Goal: among 10 crystals of space group Pmmm, find one whose bulk modulus is 101 GPa, allowing 6 GPa either way. We run MACE-MPA-0 in MACE for one candidate at a time. The table below lists the volume per atom for each candidate, as found in earlier calculations.

| candidate | volume per atom (Å³) |
|---|---|
| Fe2Co3Pt3 | 13.2 |
| InCuAu2 | 17.5 |
| SiGe2SnO8 | 10.0 |
| Mg2Zn3CdO6 | 10.7 |
| Co2IrRuSi8 | 14.1 |
| FeCu2Mo | 12.9 |
| Mn2Ni3Pt3 | 13.5 |
| VAlB4 | 8.1 |
| TaNbRu2 | 16.0 |
| VMoB4 | 8.3 |

To choose among the candidates, we lean on earlier results for crystals of space group Pmmm. In those, a larger volume per atom mostly came with a lower bulk modulus.

1. First up is SiGe2SnO8, with a bulk modulus of 207 GPa.
2. Too high, so the next candidate should have a larger volume per atom. We take TaNbRu2 (16.0 Å³) and get 214 GPa.
3. The result for TaNbRu2 moved away from the target, against the rule of thumb, so the volume per atom is not all that counts here. We carry on with the search. To bring the value down, we choose a crystal with a larger volume per atom, namely InCuAu2 (17.5 Å³). The result is 105 GPa.

So this crystal matches within the tolerance, and the search stops here.